## Searching films with (010) faces for a crystal with a wanted work function

This search covers 10 films with (010) faces and targets a work function of 5.2 eV within 0.1 eV. The work function is calculated for each candidate in turn, with PBE in CP2K 2026.2.

We start from the mean nearest-neighbour distance of the candidates, as found in earlier calculations.

| candidate | crystal structure | film | mean nearest-neighbour distance (Å) |
|---|---|---|---|
| TiIr2WO8(010) | Immm | 9.7 Å | 1.932 |
| HfSi(010) | Pnma | 7.5 Å | 2.544 |
| TaNbN2(010) | Imm2 | 7.2 Å | 2.116 |
| W2Si3Ge(010) | Amm2 | 6.9 Å | 2.540 |
| TiVSi4(010) | Amm2 | 5.2 Å | 2.473 |
| TaNb2Mo(010) | – | 9 Å, Ta at the surface | 2.778 |
| TiIrSi2(010) | Pmc2_1 | 9.3 Å | 2.404 |
| CoWP(010) | Pnma | 5.6 Å | 2.280 |
| NiAs2(010) | Pnnm | 8.6 Å | 2.351 |
| TiMo(010) | Cmmm | 9.3 Å | 2.683 |

Among films with (010) faces, a larger mean nearest-neighbour distance has mostly gone with a smaller work function in earlier results. We use this to pick candidates.

Our first calculation, for TiVSi4(010), yields 4.6 eV.

The result is below the target. Next is TaNbN2(010), with a smaller mean nearest-neighbour distance of 2.116 Å, giving 4.8 eV.

The value is too low, and TiIr2WO8(010), having a smaller mean nearest-neighbour distance of 1.932 Å, is therefore examined. It gives 5.5 eV.

We stop the search after three runs. Our results indicate a mean nearest-neighbour distance in the range from 1.932 Å to 2.116 Å for the wanted crystal, aiming at 5.2 eV. None of the candidates not yet tried falls within this window. TiIr2WO8(010)'s result, 5.5 eV, came closest.